Which of 15 films that contain tungsten has a surface energy of 2.7 J/m², within 0.1 J/m²? The surface energy is calculated with LDA in VASP, one candidate at a time. Known values of the mean nearest-neighbour distance, from previous calculations, for all candidates:

| candidate | crystal structure | film | mean nearest-neighbour distance (Å) |
|---|---|---|---|
| W3Mo2(100) | C2/m | 19.2 Å | 2.6419 |
| TaV2W3(010) | Cmmm | 8.9 Å | 2.6168 |
| WP(100) | Pnma | 11.4 Å | 2.4357 |
| NbWMo(010) | Fmm2 | 11.2 Å | 2.6865 |
| RuWN2(11-20) | P3m1 | 8.5 Å | 1.9469 |
| WMoSi4(100) | C2/m | 3.9 Å | 2.4800 |
| NbW2CN2(11-20) | P-6m2 | 5.8 Å | 2.0785 |
| W3Mo(010) | Cmmm | 4.4 Å | 2.5738 |
| TaWMo(100) | Fmm2 | 4.7 Å | 2.5183 |
| WSi2(0001) | P6_222 | 11.0 Å | 2.4826 |
| TiTaW2(010) | Cmm2 | 9.0 Å | 2.6797 |
| WP2(010) | Cmc2_1 | 16.6 Å | 2.2651 |
| TaW5(100) | P2/m | 10.9 Å | 2.6159 |
| W2Mo(10-10) | P-3m1 | 11.5 Å | 2.6111 |
| IrWO4(010) | Cmmm | 9.9 Å | 1.9484 |

The search is guided by earlier results for films that contain tungsten, in which a larger mean nearest-neighbour distance mostly came with a higher surface energy. First, IrWO4(010) is calculated. Result: 1.3 J/m². The value is too low. The candidate WP(100) has a larger mean nearest-neighbour distance, 2.4357 Å, and its result is 2.6 J/m². With this result inside the tolerance, the crystal is identified and the search is complete after two runs.